The target was a change in volume per atom of 1.142 %, within 0.100 %, and the candidates were 12 lanthanum-doped crystals. I calculated them one at a time with PET-OMAD-S in UPET. I started from the distance to the site's neighbours values that earlier calculations had produced for the candidates:

| candidate | crystal structure | defect | mean distance to neighbours (Å) |
|---|---|---|---|
| ZrO2 | P4_2/nmc | La-doped, cell of 24 atoms | 2.40 |
| Y5Si3 | P6_3/mcm | La-doped, cell of 32 atoms | 3.10 |
| SrAlAg2Sb | I4mm | La-doped, cell of 25 atoms | 3.52 |
| YSi2 | I4_1/amd | La-doped, cell of 30 atoms | 3.09 |
| YB2C2 | P4/mbm | La-doped, cell of 40 atoms | 2.75 |
| BaZnSO | Cmcm | La-doped, cell of 32 atoms | 2.64 |
| BaMoO3 | cubic perovskite | La-doped, cell of 40 atoms | 2.81 |
| Sr3Ti2NbO9 | P4/mmm | La-doped, cell of 30 atoms | 2.78 |
| KHg2 | Imma | La-doped, cell of 24 atoms | 3.69 |
| SrPd2As2 | I4/mmm | La-doped, cell of 25 atoms | 3.33 |
| YScGaAu | P-43m | La-doped, cell of 32 atoms | 3.09 |
| SrAg2Si2 | I4/mmm | La-doped, cell of 25 atoms | 3.32 |

For lanthanum-doped crystals, a larger distance to the site's neighbours had mostly gone with a smaller change in volume per atom in earlier results. I chose candidates with that in mind. First I calculated La-doped SrAlAg2Sb. Its change in volume per atom was −0.778 %. The result was below the target, so the next candidate needed a smaller distance to the site's neighbours. I chose La-doped Y5Si3 (3.10 Å), which gave 0.923 %. Too low, so I moved to a smaller distance to the site's neighbours and tried La-doped YSi2, whose distance to the site's neighbours is 3.09 Å. The result was 1.080 %. The result was within the tolerance, so the search among the crystals ended here after three runs.